The target is a mean nearest-neighbour distance of 1.8950 Å for AlN (zinc blende), with a tolerance of 0.0100 Å. The setting varied is the share of Al replaced by Sc. Each run uses r2SCAN in the unnamed plane-wave code. Only the settings 0, 25, 50, 75 and 100 % were available for the runs.

The starting point is 25 %. It gives 1.9330 Å. The target is lower than this. A second point at 0 % is taken to find the direction. It returns 1.8922 Å. The result is within the tolerance. No further runs are needed. The exact target of 1.8950 Å would lie at roughly 1.7 %, by interpolation between the runs.